For WSe2 (P6_3/mmc), we look for the biaxial strain in the (0001) plane at which the mean nearest-neighbour distance comes to 2.5429 Å, allowing a deviation of 0.0010 Å. Each run uses r2SCAN+rVV10 in VASP. Calculations are available only at the following settings: 0, +1.2, +2.4 and +3.6 %.

Starting at 0 %, the calculation yields 2.5344 Å. The value so far is too low. Because stretching a crystal usually moves its atoms apart, the next setting should lie on the side this indicates, so we try +2.4 %. It gives 2.5510 Å. From a linear estimate based on the last two results, the target lies near +1.2 %. At +1.2 %, the closest setting, the result is 2.5423 Å. Here the result meets the target within the tolerance, and the search is complete after three runs.